The ionisation energy as a search criterion across films with (100) faces

Target: an ionisation energy of 5.66 eV, within 0.20 eV. Candidates: 14 films with (100) faces. Method: r2SCAN+D3(BJ) in VASP 6.6.1, one candidate per run. All geometries had been optimized with PBE before this work. The band gap of the candidates, from earlier calculations, is listed below.

| candidate | crystal structure | film | band gap (eV) |
|---|---|---|---|
| CdHg4Se5(100) | I-4m2 | 8.9 Å | 0.89 |
| CdSO4(100) | Pmn2_1 | 13.2 Å | 3.39 |
| BaCdSbF(100) | P4/nmm | 7.0 Å | 0.64 |
| SiO2(100) | rutile | 10.6 Å | 5.35 |
| ZnCd2S3(100) | I-4m2 | 8.1 Å | 2.18 |
| SnSiO4(100) | I-4 | 8.0 Å | 3.59 |
| Al2GaAs2N(100) | Imm2 | 3.8 Å | 2.56 |
| In2SeS2(100) | C2 | 4.9 Å | 1.08 |
| Al3AsP2(100) | I-4m2 | 7.9 Å | 1.59 |
| MgH2(100) | rutile | 9.0 Å | 4.02 |
| In3SbP2(100) | I-4m2 | 8.8 Å | 0.90 |
| AgInTe2(100) | P-42_1m | 7.3 Å | 1.01 |
| In2AsP(100) | Pmn2_1 | 8.6 Å | 1.31 |
| CuSbS2(100) | Pnma | 9.2 Å | 0.44 |

Earlier results for films with (100) faces show that a larger band gap mostly goes with a higher ionisation energy. This guides the choice.

First, CdSO4(100): the ionisation energy is 8.01 eV.

This is too high, so a crystal with a smaller band gap is next: In2SeS2(100), with 1.08 eV. It gives 6.28 eV.

Since the value is too high, we try CuSbS2(100). Its band gap of 0.44 eV is smaller. The result is 4.65 eV.

By a straight line through the last two points, the target lies near a band gap of 0.84 eV. We take CdHg4Se5(100), with 0.89 eV, and obtain 5.67 eV.

The result is close enough to 5.66 eV, so this is the crystal looked for.